Finding the pressure at which NiPdSi2 (P2_1) has the desired volume per atom

For NiPdSi2 (P2_1), the pressure is sought at which the volume per atom equals 12.34 Å³ to within 0.04 Å³. The calculations use PBEsol in the unnamed code. Runs may be made at 0, 4, 8 and 12 GPa. No other settings are possible.

A first run is made at 0 GPa. It gives 12.62 Å³.

The value obtained is too high. Physically, pressure lowers the volume per atom. The search accordingly proceeds to 8 GPa, with a result of 12.12 Å³.

From a straight line through the last two points, about 4.5 GPa is expected to meet the target. The nearest setting is 4 GPa, and it gives 12.35 Å³.

This value meets the tolerance, and no further runs are needed.